# Solving for the pressure at which TaCo6Mo (P4/mmm) reaches a target lattice parameter a

We seek the pressure at which TaCo6Mo (P4/mmm) has a lattice parameter a of 4.987 Å, within 0.003 Å. The calculations use PBEsol in VASP. The available settings are 0, 2.5, 5, 7.5 and 10 GPa. No others can be used.

First run: at 0 GPa, the value is 5.041 Å. The value so far is too high. We know that pressure usually shortens the lattice parameters. The next setting is therefore 2.5 GPa. It gives 5.025 Å. A straight line through the last two runs reaches the target at about 8.4 GPa. The nearest available setting is 7.5 GPa. It gives 4.999 Å. A linear estimate puts the target at about 9.8 GPa. The closest setting we can use is 10 GPa. This yields 4.986 Å. This is within the tolerance. The search ends.